**Crystals of space group I-42m screened by volume per atom**

The question was which of 10 crystals of space group I-42m had a volume per atom of 30.74 Å³, within 0.80 Å³. It was answered by r2SCAN calculations in VASP, one candidate after another.

Known values of mean atomic mass for the candidates are listed below.

```
candidate    mean atomic mass (u)
CdAg2I4                       119
Cu2HgI4                       119
LiCu2SbS4                      48
Na3TaO8                        31
Al3Co4SiGe4                    53
Ag3AsSe4                       89
SrCaNb2O6                      41
Cu3PTe4                        92
Ga3InSb4                      101
RbV2BiO6                       49
```

Earlier results for crystals of space group I-42m showed that those with a higher mean atomic mass mostly had a larger volume per atom. This guided the choice of candidates.

First, LiCu2SbS4 was calculated, giving 20.08 Å³.

Being too low, this pointed to a crystal with a higher mean atomic mass. The choice was Ag3AsSe4, with 89 u, and it gave 26.10 Å³.

Since the value was too low, Ga3InSb4 was calculated next, as its mean atomic mass of 101 u was higher. The result was 30.36 Å³.

With this, the crystal matching 30.74 Å³ had been found, after three runs.